Setting the strain along [110] under uniaxial stress to match a wanted transverse strain for V2Se8I (I422)

We want to find the strain along [110] under uniaxial stress at which V2Se8I (I422) has a transverse strain of 0.28 %, give or take 0.03 %. The runs use PBE in VASP. Calculations are possible at -1.5, -0.75, +0.75 and +1.5 %, and at no other settings.

To begin, we calculate at −1.5 %. The result is 0.34 %.

So far the value is too high, and a crystal that is stretched in one direction usually shrinks across it. That points to −0.75 % as the next setting, and it gives 0.20 %. Neither −1.5 % nor −0.75 % gives a result within the tolerance, although the target 0.28 % lies between them and no setting sits in between. We report −1.5 % as the closest, with 0.34 %. Drawing a straight line between the two results suggests the target would be reached near −1.18 %.